**A crystal with the wanted Young's modulus among crystals that contain hafnium**

The question was which of 8 crystals that contain hafnium has a Young's modulus of 131.69 GPa, within 7.00 GPa. I calculated the Young's modulus one candidate at a time with PET-OMat-S in UPET.

From calculations done before, the formation energy of each candidate is as follows:

```
candidate   structure  formation energy (eV/atom)
HfCrC            P3m1                      -0.294
HfZnCd           Pma2                      -0.022
Hf2TiMo       Heusler                       0.055
Hf3PtSi4           Pm                      -0.620
HfTiNbVN4        P2/m                      -1.367
Hf3Mo2N5         R-3m                      -1.186
BaHfAl4Au4       P4mm                      -0.464
ZrHfSi4          F222                      -0.510
```

The guide here was a trend from earlier results for crystals that contain hafnium, in which a higher formation energy mostly comes with a lower Young's modulus.

Starting with HfTiNbVN4, I got a Young's modulus of 343.35 GPa. Since the result was too high, I moved to a crystal with a higher formation energy, BaHfAl4Au4 (-0.464 eV/atom), and got 57.97 GPa. The last two results, joined by a straight line, point to a formation energy of about -0.697 eV/atom. Among those left, Hf3PtSi4 is closest with -0.620 eV/atom. Its result was 132.48 GPa. That matches the target of 131.69 GPa, so the search among the crystals ended here after three runs.